The task is to find the pressure at which the electronic permittivity of AlGaSe5 (I-4) reaches 9.403, to within 0.040. Calculations with r2SCAN in the unnamed code are used to answer it. The settings that can be calculated are 0, 0.5, 1, 1.5 and 2 GPa. Values in between cannot be run.

The first run, at 0 GPa, gives 8.649.

The first result, taken at the end of the range, falls short of the target. That leaves settings on one side only, and 0.5 GPa is tried next, giving 8.866.

Moving the right way, but not far enough: the search continued to 1 GPa, giving 9.064.

A straight line through the last two runs reaches the target at about 1.86 GPa. The nearest available setting is 2 GPa, which gives 9.428.

This is within tolerance of the target, so the search ends after four runs.

The runs described above are listed below in the order in which they were carried out.

```
pressure (GPa)  electronic relative permittivity
0                                          8.649
0.5                                        8.866
1                                          9.064
2                                          9.428
```